Using PBEsol in VASP, we looked for the strain along [100] under uniaxial stress at which the minimum direct gap of MgZn7Te8 (Pm) comes to 1.21 eV, allowing a deviation of 0.01 eV. The available runs are restricted to 0, +0.8, +1.6 and +2.4 %, and intermediate settings were not computed.

Starting at 0 %, we obtain 1.27 eV. With the first run at an extreme setting giving too high a value, there was only one way to go, and +1.6 % was run next, giving 1.21 eV. That is close enough to the target, 1.21 eV, and the search stops here after two runs.